A crystal with a chosen density among crystals that contain tantalum

The question is which of 14 crystals that contain tantalum reaches a density of 14.727 g/cm³, within 0.300 g/cm³. Each candidate is calculated in turn, with MACE-MPA-0 in MACE 0.3.16.

The mean atomic mass is already known for each candidate:

```
candidate           mean atomic mass (u)
TiTa4NbC2N4 (P3m1)                  78.7
Ta3Ni3SiGe2 (P-6)                   99.1
Ta2NbN3 (P-62m)                     82.8
TaNbV2Si4 (Pmmm)                    61.0
Ta2Pb4O9 (P-3m1)                    89.0
Ta3Si (Pm-3n)                      142.7
TaCrN2 (P4/mmm)                     65.2
TaCu2 (P6/mmm)                     102.7
TiTa2NbO8 (P-1)                     52.6
LuScTaNbO8 (P2)                     51.8
TaRuWMo (F-43m)                    140.5
ZrTa2NbO8 (P-4m2)                   56.2
TaMo5 (Cmmm)                       110.1
TaVO5 (Cmcm)                        44.6
```

Among crystals that contain tantalum, a higher mean atomic mass mostly goes with a higher density, according to earlier results. We use this to choose the next candidate.

Run 1 is for TaCrN2. It gives 11.055 g/cm³.

This is too low. The next choice is TaCu2, whose mean atomic mass is higher, at 102.7 u. It gives 12.272 g/cm³.

Too low. So the next candidate has a higher mean atomic mass. This is TaRuWMo, at 140.5 u. Result: 14.678 g/cm³.

It matches 14.727 g/cm³ within the tolerance. The search ends with this crystal.